Identifying a crystal with a prescribed bulk modulus among crystals of two elements

The goal was to identify which of 17 crystals of two elements has a bulk modulus of 196.1 GPa to within 7.0 GPa. For this purpose, the bulk modulus was calculated with SevenNet-l3i5+D3(BJ) in SevenNet, one candidate after another. Earlier calculations provide the volume per atom for each candidate, and these values are collected in the following table.

| candidate | structure | volume per atom (Å³) |
|---|---|---|
| KN3 | P4/mmm | 17.2 |
| ZnS | wurtzite | 19.5 |
| In2S3 | R-3m | 22.1 |
| ZnO | zinc blende | 12.1 |
| InAs | zinc blende | 28.6 |
| CdTe | wurtzite | 34.8 |
| SiO2 | rutile | 7.9 |
| PBr3 | P6_3 | 33.7 |
| CdSe | wurtzite | 28.8 |
| CdS | wurtzite | 25.3 |
| ZrS2 | CdI2 type | 22.0 |
| HfS2 | P6_3mc | 21.9 |
| Mg3Bi2 | P-3m1 | 27.5 |
| Bi2Se3 | R-3m | 28.3 |
| HfSe2 | CdI2 type | 24.5 |
| K2Se | antifluorite | 36.6 |
| Hf3N4 | Fd-3m | 13.1 |

Since earlier results for crystals of two elements show that a lower bulk modulus is mostly found where the volume per atom is larger, the search was directed accordingly.

The initial calculation, for HfS2, gives 41.6 GPa. As the value lies below the target, the search continued with SiO2, which has a smaller volume per atom of 7.9 Å³ and gives 288.3 GPa. Going by a linear estimate through the last two results, the target lies at a volume per atom near 13.1 Å³. Among the remaining crystals, Hf3N4 is closest with 13.1 Å³, and it gives 194.5 GPa. Its value matches the target of 196.1 GPa within the tolerance, so this is the crystal that was sought.